Tuning the elastic constant C11 of MgZnSe2 (R-3m) by biaxial strain in the (0001) plane

For MgZnSe2 (R-3m), we seek the biaxial strain in the (0001) plane at which the elastic constant C11 equals 135 GPa within 2 GPa, using PBEsol calculations in Quantum ESPRESSO 7.5. For reference, the available settings are -1, 0, +1 and +2 %, and no others.

The search starts at 0 %, with a result of 124 GPa.

The value is below the target, and a single run cannot tell the direction, so we try -1 % next. The result is 135 GPa.

The value is now close enough to 135 GPa, and the search ends after two runs.